## Finding the biaxial strain in the (001) plane that gives Mg4ZrSnO8 (P2/m) a target effective electron mass

The target here is an effective electron mass of 0.403 mₑ for Mg4ZrSnO8 (P2/m), accepted within 0.004 mₑ. Runs at different values of the biaxial strain in the (001) plane are calculated with LAK in VASP until one meets it. The calculations start from structures that were relaxed earlier with r2SCAN. The set of settings for which runs can be carried out is fixed to 0, +1.5, +3 and +4.5 %.

A first run is made at 0 %. It gives 0.542 mₑ. With the first run at the edge of the available settings already too high, the search can only continue in one direction. It proceeds to +1.5 %, where the result is 0.435 mₑ. Since the result moved toward the target but fell short, the next setting is +3 %, further in the same direction. It gives 0.414 mₑ. This is closer, but the target has not yet been reached. The next run continues in the same direction, at +4.5 %, and gives 0.404 mₑ. That is close enough to the target of 0.403 mₑ, and the search stops after four runs.

All of the runs from the steps above are collected here in the order they were carried out.

| strain (%) | electron mass (mₑ) |
|---|---|
| 0 | 0.542 |
| 1.5 | 0.435 |
| 3 | 0.414 |
| 4.5 | 0.404 |